For Cd2TeS (Cm), the biaxial strain in the (010) plane giving a mean nearest-neighbour distance of 2.632 Å, within 0.002 Å, is located through r2SCAN calculations in VASP 6.6.1. The answer must come from runs at 0, +1, +2 and +3 %, since these are the only settings that can be computed.

The first run, at 0 %, gives 2.621 Å.

The value is too low. Since stretching a crystal usually moves its atoms apart, the next run uses +2 %, which gives 2.641 Å.

A straight line through the last two runs reaches the target near +1.1 %. The nearest available setting, +1 %, gives 2.631 Å.

This is close enough to 2.632 Å. The search is complete.